LDA calculations in SIESTA are used to find the biaxial strain in the (001) plane at which the density of states near the Fermi level of TiTa2Nb2Ru5 (P4/mmm) equals 1.036 states/eV per atom to within 0.020 states/eV per atom. Before these calculations, all structures were relaxed with a different method, r2SCAN. Runs are available at -1.5, 0, +1.5 and +3 % and at no other settings.

Starting at 0 %, we get a result of 0.902 states/eV per atom. This is too low. With a single run we cannot tell which direction to move, so a second run is made at -1.5 %. It gives 0.859 states/eV per atom. The direction was wrong. A run at +3 %, on the other side, yields 1.278 states/eV per atom. We next run at +1.5 %, which lies between 0 % and +3 %, since the target falls between their results. The outcome is 1.023 states/eV per atom. With this result inside the tolerance, we stop after four runs. Interpolation between the runs puts the setting for 1.036 states/eV per atom itself at about +1.58 %.

Below is a summary of all runs described in this section, in the order in which they were carried out.

| strain (%) | DOS within 0.2 eV of the Fermi level (states/eV per atom) |
|---|---|
| 0 | 0.902 |
| -1.5 | 0.859 |
| 3 | 1.278 |
| 1.5 | 1.023 |